### Screening crystals that contain germanium for a specified band gap

Which of these 14 crystals that contain germanium reaches a band gap of 1.9 eV, within 0.2 eV? Candidates are calculated singly with HSE06 in VASP. The geometries come from an earlier relaxation with another method, PBE. For each candidate, the mean atomic mass is given:

| candidate | structure | mean atomic mass (u) |
|---|---|---|
| HfSiGe3SnN8 | Pm | 46.80 |
| HfTi2GeO8 | Imm2 | 39.57 |
| Ge3Sn3N8 | P-6 | 49.01 |
| Ge2Sn2TeSe3 | Cm | 93.40 |
| Si3GeSn2 | P3m1 | 65.72 |
| Si2Ge2SnC | P3m1 | 55.36 |
| GeSn3O8 | Cmmm | 46.40 |
| Si4GeC5 | Cm | 24.50 |
| SiGeO4 | P6_3 | 27.45 |
| Mg2HfGeO6 | R3 | 39.57 |
| Mg8Si2GeSn | I4/mmm | 36.83 |
| Si8Ge3Sn | Cm | 46.77 |
| SiGeSn2O8 | Cmmm | 38.84 |
| Zr2SiGeO8 | I-4m2 | 34.26 |

Earlier results for crystals that contain germanium show mean atomic mass and band gap mostly moving in opposite directions: a higher mean atomic mass, a smaller band gap. The next candidate is chosen accordingly.

1. We start with HfTi2GeO8: 3.1 eV.
2. To bring the value down, we choose a higher mean atomic mass. Ge3Sn3N8 has 49.01 u and gives 1.8 eV.

Its value matches 1.9 eV within the tolerance, so this is the crystal looked for.